### Search over biaxial strain in the (001) plane for a target volume per atom of GeSnC2 (Cm)

Calculations with r2SCAN in VASP were used to find the biaxial strain in the (001) plane giving GeSnC2 (Cm) a volume per atom of 13.765 Å³, within 0.020 Å³. No runs were possible between or beyond the listed settings, which were -0.5, 0, +0.5 and +1 %.

At 0 %, the first run gave 13.877 Å³. The next setting, -0.5 %, was chosen on the side indicated by the fact that stretching a crystal usually gives it more volume, as the value so far was too high. It gave 13.757 Å³. The value lay within the tolerance, which ended the search.